Searching among crystals of space group P2/m for a given effective electron mass

Here we search 8 crystals of space group P2/m for an effective electron mass of 0.75 mₑ, allowing 0.02 mₑ either way. Every calculation is an r2SCAN run in VASP, made for one candidate before moving on. Before these calculations were made, each structure was relaxed using PBE. For each candidate the band gap has been calculated before, and the values are listed in the table.

| candidate | band gap (eV) |
|---|---|
| ZrSi2GeO8 | 1.97 |
| TaNbO5 | 2.95 |
| Ba4SnPbO8 | 1.64 |
| Si2GeSnO8 | 2.85 |
| AlGaCu2O4 | 1.60 |
| NaCrTeS4 | 0.95 |
| Al2GaInCu4O8 | 1.42 |
| InCu7O4 | 0.33 |

Previous results for crystals of space group P2/m suggest that a larger band gap generally accompanies a larger effective electron mass. The choice of candidate is guided by this. For the first candidate, AlGaCu2O4, we obtain an effective electron mass of 0.56 mₑ. To bring the value up, we move to ZrSi2GeO8, whose band gap of 1.97 eV is larger. Its result is 0.74 mₑ. This crystal is therefore the one we wanted, found after two runs.